Which of these 10 crystals that contain sulfur has an effective hole mass of 0.77 mₑ? We accept anything within 0.03 mₑ and check candidates one by one with r2SCAN calculations in VASP. Each candidate's band gap is already known from earlier calculations, and the table collects them:

```
candidate    structure  band gap (eV)
Lu2Y2S5O            C2          2.727
Ag2HgSiTe3S         Cm          0.634
AlGa3S6             R3          1.595
Cd12TeSe2S9       P31m          0.942
Mg2Zn3Se4S         R3m          2.269
Ge2SeS          P4/nmm          0.728
BeAl2P2S         P-6m2          0.726
HfSnS3O             Cm          0.685
Cd5Te3SeS           Pm          0.666
Mg5TeSe2S2          Cm          2.338
```

To choose the next candidate, we lean on earlier results for crystals that contain sulfur, which show that those with a larger band gap mostly have a larger effective hole mass.

The first candidate is Cd12TeSe2S9, which gives 0.38 mₑ.

With the value below the target, AlGa3S6 is tried next for its larger band gap of 1.595 eV. The result is 0.60 mₑ.

Linearly, the last two results point to a band gap near 2.100 eV. The closest candidate still open is Mg2Zn3Se4S at 2.269 eV, which gives 0.37 mₑ.

That went the wrong way: Mg2Zn3Se4S took us away from the target. The band gap is only a rough guide. As the result falls short of the target, Lu2Y2S5O, with a larger band gap of 2.727 eV, is calculated next and gives 1.07 mₑ.

The linear estimate from the last two results is a band gap of about 2.531 eV. We take Mg5TeSe2S2 (2.338 eV), the closest one left, and get 0.79 mₑ.

This is the crystal we were looking for, so the search ends here.